Using r2SCAN in VASP, I look for the biaxial strain in the (0001) plane at which NiSb (NiAs type) reaches a volume per atom of 16.84 Å³, within 0.04 Å³. I can run calculations only at the following settings: -2, -1, 0, +1 and +2 %.

At 0 %, the result is 17.12 Å³. My current result is too high, and stretching a crystal usually gives it more volume. I therefore chose -2 % and obtained 16.73 Å³. A linear estimate from the two latest runs gives about -1.4 %. The closest setting I can use is -1 %. It gives 16.92 Å³. The search ends without a match. Results for -2 % and -1 %, adjacent settings, fall on either side of 16.84 Å³, and both are outside the tolerance. -1 % comes closest at 16.92 Å³. Interpolating linearly between them, I estimate the target setting at about -1.4 %.